# Tuning the minimum direct gap of AlGa3As2P2 (Cm) by pressure

Search for the pressure that brings the minimum direct gap of AlGa3As2P2 (Cm) to 2.154 eV, within 0.009 eV, using HSE06@PBE calculations in GPAW 26.7.0. All crystal structures had first been relaxed with r2SCAN. The available settings are 0, 1, 2 and 3 GPa. No runs are possible between or beyond them.

Began at 0 GPa and got 2.073 eV.

A value below the target at the end of the range leaves only one direction open. The run with 2 GPa comes next and gives 2.208 eV.

From a linear estimate the target lies at about 1.2 GPa. The run at 1 GPa, as near as is available, gives 2.149 eV.

This is close enough to 2.154 eV, so the search ends here, after three runs.

Each of the runs above appears in the following table, in chronological order.

| pressure (GPa) | minimum direct gap (eV) |
|---|---|
| 0 | 2.073 |
| 2 | 2.208 |
| 1 | 2.149 |